# Adjusting the biaxial strain in the (0001) plane to obtain the required Fermi velocity in CoCuPt (P3m1)

Using VASP 6.6.1 with PBEsol, a series of runs is made to locate the biaxial strain in the (0001) plane at which the Fermi velocity of CoCuPt (P3m1) matches 3.59 ×10⁵ m/s to within 0.02 ×10⁵ m/s. Only the settings -1.6, -0.8, 0, +0.8 and +1.6 % are available for these runs.

A first calculation at -1.6 % returns 3.86 ×10⁵ m/s.

Next is -0.8 %, which gives 3.77 ×10⁵ m/s. It was chosen because the first run, at an extreme of the range, gave a value above the target, so only one side of the range was left to search.

On a linear estimate from the two most recent runs, the target lies near +0.80 %. A run at +0.8 %, the nearest available setting, gives 3.60 ×10⁵ m/s.

This falls within tolerance, so the search is complete after three runs.